Which of these 12 crystals that contain zinc has an effective hole mass of 1.19 mₑ? We accept anything within 0.04 mₑ and check candidates one by one with PBE calculations in VASP.

Each candidate's band gap is already known from earlier calculations, and the table collects them:

```
candidate       structure  band gap (eV)
Mg2Zn2SeS3           Amm2           2.10
MgZn4Te5              R3m           1.15
Sc3Zn2GaO8             Cm           2.65
MgZnCd2Te4           Aem2           1.07
MgZnCdO3             Imm2           0.76
Ca2Zn2SeS3           P3m1           1.57
Zn5CdO6             P-4m2           0.34
Zn3CdTe4             P3m1           0.76
ScZnInO4              R3m           1.73
ZnPbS2               P3m1           0.93
Mg5ZnO6              P2/m           3.40
Zn3Cd3Te2Se2S2         Pc           0.64
```

To choose the next candidate, we lean on earlier results for crystals that contain zinc, which show that those with a larger band gap mostly have a larger effective hole mass.

First up is Mg5ZnO6, with an effective hole mass of 1.25 mₑ.

The result exceeds the target. The next choice, Sc3Zn2GaO8, has a smaller band gap of 2.65 eV and gives 1.20 mₑ.

That matches the target of 1.19 mₑ, and we can stop after two runs.